The target is a formation energy of -2.43 eV/atom, within 0.10 eV/atom. The candidates are 13 crystals that contain strontium. They are calculated one after the other with PBEsol in VASP.

Below are the candidates with their volume per atom, taken from earlier calculations.

```
candidate,volume per atom (Å³)
Sr2TiCrO6 (Fm-3m),11.348
SrTi2PbO6 (Amm2),12.080
Sr2MgGe2O7 (P-42_1m),14.750
Sr4Al3InSn4 (P3m1),28.360
Sr3Zr3In2N2 (P-4m2),21.886
SrCaAu4As4 (C2/m),21.202
SrHf3O6 (P4/mmm),13.363
Sr5Pb3 (I4/mmm),35.116
Sr3Hf2TaO9 (P-3m1),13.489
SrTi2PbO6 (Pmm2),12.126
SrVNiAs2 (I-4m2),18.974
SrTl (CsCl type),32.579
BaSr2Sc2S6 (I4mm),25.422
```

For crystals that contain strontium, volume per atom and formation energy mostly rise together in earlier results. A larger volume per atom thus points to a higher formation energy. This rule is limited to crystals that contain strontium. First comes Sr4Al3InSn4. The calculated formation energy is -0.49 eV/atom. The result is above the target, so we pick a crystal with a smaller volume per atom. This is Sr2MgGe2O7, with 14.750 Å³. It yields -2.49 eV/atom. This crystal meets the target. No further candidates are needed.